Here the pressure is varied until the volume per atom of CdHgAsCl (P3m1) comes to 30.98 Å³, allowing 0.07 Å³ either way. Each run is a PBE calculation in GPAW. Of all the settings one might want, only 0, 0.5, 1 and 1.5 GPa can actually be computed.

The first run, at 1.5 GPa, gives 30.05 Å³. So far the result is too low, and because pressure lowers the volume per atom, the search moves to 0.5 GPa. That run gives 30.97 Å³. That counts as a match for the target, and the search is finished after two runs.